Finding the biaxial strain in the (110) plane that gives NaCl (rock salt) a desired minimum direct gap

To find out which biaxial strain in the (110) plane gives NaCl (rock salt) a minimum direct gap of 4.87 eV, within 0.01 eV, we carry out a series of PBEsol calculations in Quantum ESPRESSO. Calculations are available only at the following settings: 0, +0.75, +1.5 and +2.25 %.

We begin at +2.25 % and obtain 4.81 eV. The opening run was placed at the edge of the range of settings. Its result fell short of the target, which leaves only the settings on one side to explore. Moving to +1.5 % gives 4.87 eV. With that, the target is met within the tolerance, and the search ends.